The task is to find a crystal with a formation energy of 0.3905 eV/atom, within 0.0200 eV/atom, among 9 crystals that contain boron. The formation energy of each candidate is computed separately with PET-OMat-S in UPET 0.3.1.

The table lists the known mean atomic mass of every candidate.

| candidate | structure | mean atomic mass (u) |
|---|---|---|
| FeNiB2 | Pmc2_1 | 34.04 |
| B4Sb2AsP | Pm | 49.08 |
| GaBSbP | I2_12_12_1 | 58.32 |
| CaB6 | Pm-3m | 14.99 |
| Al2GaBP4 | Pm | 32.30 |
| Ga5BP6 | P3m1 | 45.44 |
| BSb | wurtzite | 66.28 |
| B4AsPN2 | R3m | 22.14 |
| CsB2C6 | Amm2 | 25.18 |

Among crystals that contain boron, a higher mean atomic mass mostly goes with a higher formation energy, according to earlier results. The search uses this rule.

We begin with Ga5BP6 and obtain -0.2885 eV/atom. The result falls short of the target. We therefore choose BSb, whose mean atomic mass is higher (66.28 u), and obtain 0.3889 eV/atom. This crystal is the one sought, and the search ends.